Which of the 15 films with (100) faces reaches an electron affinity of 4.2 eV, within 0.1 eV, follows from calculations with PBEsol in VASP 6.6.1, run for one candidate at a time.

The following table gives the band gap of each candidate from earlier calculations.

| candidate | crystal structure | film | band gap (eV) |
|---|---|---|---|
| BaLa2Cl8(100) | C2/m | 12.6 Å | 4.020 |
| ZrTiO4(100) | I-4m2 | 3.9 Å | 3.597 |
| LaCuTeO(100) | P4/nmm | 8.3 Å | 1.138 |
| In5Bi2P3(100) | I-4m2 | 8.8 Å | 0.154 |
| YSc2In3N6(100) | C2/m | 7.0 Å | 1.237 |
| BeO(100) | P4_2/mnm | 11.5 Å | 5.881 |
| Si2Sn(100) | I-4m2 | 8.2 Å, H-capped | 0.723 |
| YPO4(100) | – | 10 Å, O at the surface | 4.986 |
| Te5Se(100) | C2 | 5.9 Å | 0.320 |
| SiSn(100) | Imm2 | 4.2 Å, H-capped | 1.788 |
| GaIn3Te4(100) | I-42m | 4.1 Å | 0.466 |
| YVO4(100) | I4_1/amd | 3.6 Å | 3.312 |
| In3AsP2(100) | I-4m2 | 4.2 Å | 1.607 |
| Mg2SeS(100) | Pmmn | 5.6 Å | 0.423 |
| Li2CN2(100) | I4/mmm | 5.5 Å | 3.434 |

For films with (100) faces, earlier results link a larger band gap to a smaller electron affinity in most cases. The choice of the next candidate follows this trend.

The first candidate is ZrTiO4(100). Its electron affinity is 3.6 eV.

The value is too low, so YVO4(100), with a smaller band gap of 3.312 eV, comes next and gives 3.7 eV.

Since the value lies below the target, the search picks In3AsP2(100), whose band gap of 1.607 eV is smaller. It gives 3.6 eV.

With In3AsP2(100), the result drifts away from the target, so the rule based on the band gap does not hold here. Since the value lies below the target, the search picks Si2Sn(100), whose band gap of 0.723 eV is smaller. It gives 3.7 eV.

That is too low, so the next candidate has a smaller band gap: In5Bi2P3(100), with a band gap of 0.154 eV. It gives 4.2 eV.

This crystal is the one the search looks for, so the search stops here.